### Finding the shear strain between [11-20] and [1-100] at which Sn2SeS3 (P3m1) reaches a chosen mean nearest-neighbour distance

Using VASP 6.6.1 and PBE+D3(BJ), we search for the shear strain between [11-20] and [1-100] at which Sn2SeS3 (P3m1) reaches a mean nearest-neighbour distance of 2.597 Å within 0.001 Å. Calculations are available only at the following settings: 0, +0.75, +1.5 and +2.25 %.

At +0.75 %, the first result is 2.607 Å. The value is too high, but one result does not show the direction. A second run at +1.5 % gives 2.602 Å. A straight line through the last two runs reaches the target at about +2.25 %. The nearest available setting is +2.25 %, which gives 2.597 Å. That value lies close enough to the target of 2.597 Å, and the search stops after three runs.